The search covers 11 crystals with the zinc-blende structure. Its aim is a minimum direct gap of 2.4 eV, within 0.1 eV. Each step is one calculation with HSE06 in VASP 6.6.1. These calculations start from structures relaxed with r2SCAN.

Already known for all candidates is the mean atomic mass. It appears in the table.

| candidate | mean atomic mass (u) |
|---|---|
| GaN | 41.9 |
| BP | 20.9 |
| MgO | 20.2 |
| CuCl | 49.5 |
| BSb | 66.3 |
| BeTe | 68.3 |
| ZnSe | 72.2 |
| BeSe | 44.0 |
| SiC | 20.0 |
| ZnTe | 96.5 |
| GaAs | 72.3 |

This search draws on earlier results for crystals with the zinc-blende structure. In those, the minimum direct gap was mostly smaller when the mean atomic mass was higher. The next candidate is chosen accordingly.

1. For GaN, the first candidate, the minimum direct gap is 3.1 eV.
2. The target is lower. Hence CuCl is tried, whose mean atomic mass is higher at 49.5 u. Its value is 2.4 eV.

This crystal is the one that was looked for.